We ask which of 11 crystals of space group Fdd2 has a volume per atom of 10.8 Å³, within 0.4 Å³. The volume per atom is calculated with PBE in Quantum ESPRESSO, one candidate at a time.

Each candidate's mean atomic mass, known beforehand, appears in the table below.

```
candidate  mean atomic mass (u)
HfSiGe                       93
ZrSiGe                       64
FeCoSb4                     100
Au2O3                        88
TiSiGe                       50
LiMnPO4                      22
Au2Se3                      126
CoCuSb4                     102
NaBiS2                       74
Au2S3                        98
TiGaSb                       80
```

Among crystals of space group Fdd2, a higher mean atomic mass has mostly gone together with a larger volume per atom in earlier results, and the search makes use of this.

The first candidate is TiSiGe, and its volume per atom comes out as 15.1 Å³. As the value is too high, the next candidate should have a lower mean atomic mass. For LiMnPO4, with 22 u, the calculation gives 11.1 Å³. The search thus ends with this crystal, which matches the target of 10.8 Å³ within the tolerance. In total it took two runs.